Using PBEsol in GPAW, candidates from 9 crystals of three elements are calculated one after the other until one has a minimum direct gap within 0.1 eV of 5.4 eV. Previous calculations give these formation energies for the candidates.

```json
[
  {"candidate": "CaMgO2 (R-3m)", "formation energy (eV/atom)": -2.8176},
  {"candidate": "CaAl2S4 (spinel)", "formation energy (eV/atom)": -1.3041},
  {"candidate": "Mg3WO6 (R-3)", "formation energy (eV/atom)": -2.5698},
  {"candidate": "Sb3AsS3 (R3m)", "formation energy (eV/atom)": -0.0736},
  {"candidate": "Ge2Bi2O7 (Fd-3m)", "formation energy (eV/atom)": -1.5190},
  {"candidate": "MgZn5S6 (R3)", "formation energy (eV/atom)": -0.9201},
  {"candidate": "BaCa2As2 (Cmc2_1)", "formation energy (eV/atom)": -1.1383},
  {"candidate": "AlAsO4 (P-42_1m)", "formation energy (eV/atom)": -1.8998},
  {"candidate": "Mg3ZnF8 (Pmmm)", "formation energy (eV/atom)": -3.2137}
]
```

Previous data on crystals of three elements link a higher formation energy to a smaller minimum direct gap in most cases, and that steers which candidate comes next.

Starting with CaAl2S4, the result is 2.6 eV.

Below target, so the next pick is Mg3ZnF8, whose formation energy, -3.2137 eV/atom, is lower. Result: 5.4 eV.

This is the crystal we were looking for, so the search stops here.